The aim of this numerical experiment is to find the biaxial strain in the (11-20) plane at which the mean nearest-neighbour distance of GaIn4As3P2 (R3m) reaches 2.556 Å, within 0.001 Å, using GFN1-xTB calculations in tblite. Only the settings -0.5, 0, +0.5 and +1 % are admissible in the runs, which means that the search proceeds over these values alone.

At 0 %, the starting point of the search, the result is 2.553 Å. As the current result is too low and stretching a crystal usually moves its atoms apart, the search continues on the side this indicates, with +1 %. That run gives 2.560 Å. Drawing a straight line through the two most recent results, we estimate that the target is reached near +0.43 %. We therefore run at +0.5 %, the closest available setting, and obtain 2.556 Å. The result therefore agrees with the target of 2.556 Å within the tolerance, and no further runs are needed.